Using PBEsol in the unnamed plane-wave code, we went through 11 crystals of two elements one candidate at a time, looking for one with an elastic constant C12 of 61.53 GPa, within 4.00 GPa.

We start from the volume per atom values of the candidates, which earlier calculations have already provided.

| candidate | structure | volume per atom (Å³) |
|---|---|---|
| RuSi | CsCl type | 12.316 |
| SnSe | P4_2/mmc | 29.188 |
| Hf5Se4 | I4/m | 20.547 |
| Ti2N | P-31m | 11.913 |
| WMo8 | I4/mmm | 15.370 |
| LaPt2 | cubic Laves | 19.383 |
| FeCu3 | Cu3Au type | 11.465 |
| Ni3Pd | Cu3Au type | 11.539 |
| Th3Al2 | P4/mbm | 26.375 |
| Al3Co2 | P-3m1 | 13.310 |
| Lu2O3 | R-3c | 13.422 |

We are guided by earlier results for crystals of two elements, in which a larger volume per atom mostly came with a lower elastic constant C12.

For Ti2N, the first candidate, we obtain 136.87 GPa. The result exceeds the target, which points to a larger volume per atom. We therefore take Hf5Se4 (20.547 Å³) and obtain 61.25 GPa. Hf5Se4 gives 61.25 GPa, close enough to 61.53 GPa, and is the answer after two runs.